For Cd4Te3Se (R3m), the aim is to find the biaxial strain in the (10-10) plane at which the density comes to 5.68 g/cm³, within 0.01 g/cm³, using PBEsol calculations in VASP. Within this work, runs are possible at 0, +1, +2 and +3 % and at no other settings.

At +1 %, the first run yields 5.73 g/cm³. It is known that stretching a crystal usually lowers its density. With the present value too high, the next run therefore uses +3 %, which yields 5.63 g/cm³. From a straight line through the last two points, about +2.0 % should reach the target. Running at the nearest setting, +2 %, gives 5.68 g/cm³. This is within the tolerance, so the search ends here.